At which biaxial strain in the (0001) plane does the density of Se (P3_121) come to 5.55 g/cm³, within 0.01 g/cm³? This question is addressed by PBE+D3(BJ) calculations performed with VASP. The search is restricted to the discrete settings -2.4, -1.6, -0.8 and 0 %.

The search begins at 0 %, where the value is 5.36 g/cm³.

The present value is too low. Because stretching a crystal usually lowers its density, the appropriate next setting is -1.6 %, and this yields 5.49 g/cm³.

The last two runs, joined by a straight line, indicate a setting of about -2.34 %. The nearest available choice is -2.4 %, returning 5.55 g/cm³.

The target is reproduced within the tolerance, and the search terminates at this point.